Which of the crystals that contain phosphorus has the wanted bulk modulus

Target: a bulk modulus of 55.32 GPa, within 3.00 GPa. Candidates: 12 crystals that contain phosphorus. Each is calculated in turn with PET-MAD-S 1.6 in UPET.

The table lists the volume per atom of each candidate, taken from earlier calculations.

```
candidate	structure	volume per atom (Å³)
ZnCu3SiSn3P8	C2	20.555
AlIn4As2P3	R3m	25.665
ScTaP2	P6_3/mmc	17.122
Al2GaIn2P5	R3m	22.486
Al2GaB2P5	R3m	16.833
AlGa3P4	P-43m	20.313
AlGa3In2P6	P3m1	22.069
AlInBiP	Pmm2	28.500
GaInB2Sb2P2	P3m1	20.432
Al2Ga3Sb3P2	Imm2	25.289
NbP	WC type	15.967
In2SbP	R3m	30.111
```

Among crystals that contain phosphorus, a larger volume per atom has mostly gone with a lower bulk modulus in earlier results. The choice follows this trend.

The first candidate is GaInB2Sb2P2, with a bulk modulus of 82.39 GPa. The last result is too high. A larger volume per atom points to Al2Ga3Sb3P2 (25.289 Å³), which gives 59.08 GPa. A linear estimate from the last two results gives a volume per atom of about 26.072 Å³. The closest remaining candidate is AlIn4As2P3, with 25.665 Å³. It gives 63.95 GPa. The result for AlIn4As2P3 moved away from the target, against the rule of thumb. So the volume per atom is not all that counts. The search continues. Since the value is too high, AlInBiP is tried next for its larger volume per atom of 28.500 Å³. It gives 53.66 GPa. This is the crystal that was looked for, so the search ends.